I looked for the biaxial strain in the (0001) plane at which the density of RbScO2 (P6_3/mmc) comes to 4.72 g/cm³, within 0.02 g/cm³, using PBE in VASP. Runs are possible only at -4.5, -3, -1.5 and 0 %.

The first run, at 0 %, gives 4.48 g/cm³. The value so far is too low. Since stretching a crystal usually lowers its density, the next run was -1.5 %, which gave 4.59 g/cm³. The last two runs give a linear estimate of about -3.3 %. The next run is at -3 %, the nearest setting, and gives 4.71 g/cm³. This meets the target of 4.72 g/cm³ within the tolerance, and the search stops after three runs.

Here are the runs, in the order in which they were made:

| strain (%) | density (g/cm³) |
|---|---|
| 0 | 4.48 |
| -1.5 | 4.59 |
| -3 | 4.71 |